Identifying a crystal among crystals of four elements with a required effective electron mass

The aim is to find, among 14 crystals of four elements, a crystal whose effective electron mass is 0.12 mₑ to within 0.02 mₑ. Candidates are calculated one after another using LDA in GPAW 26.7.0. For each candidate, the minimum direct gap has already been calculated. These values are as follows.

```json
[
  {"candidate": "AlGa2P2N", "structure": "I-4m2", "minimum direct gap (eV)": 0.6},
  {"candidate": "ZnAlBS4", "structure": "I-4", "minimum direct gap (eV)": 2.9},
  {"candidate": "Mg3Cd4HgTe8", "structure": "Pm", "minimum direct gap (eV)": 0.8},
  {"candidate": "Al4SbAs2P", "structure": "P-42m", "minimum direct gap (eV)": 0.6},
  {"candidate": "K2LiBiCl6", "structure": "P4/mmm", "minimum direct gap (eV)": 1.3},
  {"candidate": "BeGaAgS3", "structure": "P-1", "minimum direct gap (eV)": 1.9},
  {"candidate": "AlGaBAs3", "structure": "P3m1", "minimum direct gap (eV)": 0.3},
  {"candidate": "Al2GaAs2P", "structure": "I-4m2", "minimum direct gap (eV)": 1.4},
  {"candidate": "ZnCdSb3I", "structure": "Cc", "minimum direct gap (eV)": 1.0},
  {"candidate": "Ca2ZrPbO6", "structure": "P4/mmm", "minimum direct gap (eV)": 2.7},
  {"candidate": "GaBAsN", "structure": "P-6m2", "minimum direct gap (eV)": 0.8},
  {"candidate": "Li2ZnSnS4", "structure": "I-42m", "minimum direct gap (eV)": 1.7},
  {"candidate": "Li2SbPO6", "structure": "R-3", "minimum direct gap (eV)": 2.8},
  {"candidate": "SiGe2SnO8", "structure": "C2/m", "minimum direct gap (eV)": 2.2}
]
```

Earlier results for crystals of four elements show that those with a larger minimum direct gap mostly also have a larger effective electron mass. This relation guides the choice of the next candidate.

1. For the first candidate, GaBAsN, the effective electron mass comes out as 0.29 mₑ.
2. The last value being too high, AlGaBAs3 follows, with a smaller minimum direct gap of 0.3 eV. It returns 0.12 mₑ.

This candidate satisfies the target within the tolerance, which completes the search after two runs.